Which strain along [1-100] under uniaxial stress gives GaIn5N6 (P31m) the volume per atom we want?

I want the volume per atom of GaIn5N6 (P31m) to come to 14.918 Å³, within 0.008 Å³, and I search for the strain along [1-100] under uniaxial stress that achieves this with PET-OMAD-S calculations in UPET. I can only run the calculations at 0, +1, +2 and +3 %, so the answer must be picked from these settings.

I begin with 0 %, which yields 14.763 Å³. The value so far is too low. Since stretching a crystal usually gives it more volume, I know which side to search on, and I try +2 % next. It gives 14.870 Å³. According to a linear estimate from the last two runs, about +2.9 % should hit the target. The nearest available choice is +3 %. It yields 14.919 Å³. This is within the tolerance of the target, so I stop here after three runs.